Which of 14 sheets that contain tungsten has an electron affinity of 4.761 eV, within 0.020 eV? The electron affinity was calculated for one candidate at a time with r2SCAN+D3(BJ) in VASP. The table below gives, for each candidate, the mean nearest-neighbour distance obtained in earlier calculations.

\begin{tabular}{lrr}
\hline
candidate & form & mean nearest-neighbour distance (Å) \\
\hline
WS2 & 4 layers & 2.4056 \\
W2MoS6 & single layer & 2.4044 \\
W2TeSe3 & 2 layers & 2.5624 \\
WMo3S8 & single layer & 2.4007 \\
WS3 & 3 layers & 2.1905 \\
Cu2WS4 & single layer & 2.2532 \\
WMoTeSe3 & 2 layers & 2.5594 \\
W2SeS3 & single layer & 2.4242 \\
WMoSe2S2 & 3 layers & 2.4427 \\
WMoTe4 & single layer & 2.7215 \\
W2TeS3 & 2 layers & 2.4544 \\
WMo2Se6 & single layer & 2.5272 \\
W2MoSe2S4 & single layer & 2.4281 \\
WMoTe2S2 & 3 layers & 2.5024 \\
\hline
\end{tabular}

Within sheets that contain tungsten, the mean nearest-neighbour distance and the electron affinity have mostly moved in opposite directions in earlier results, those with a larger mean nearest-neighbour distance having a smaller electron affinity. The next candidate is chosen accordingly.

The first candidate is WMoTeSe3, whose electron affinity comes out as 3.655 eV. To raise the result, a candidate with a smaller mean nearest-neighbour distance is needed. WS3, at 2.1905 Å, gives 4.772 eV. The result falls within the tolerance, so this crystal is the one that was looked for, and the search ends after two runs.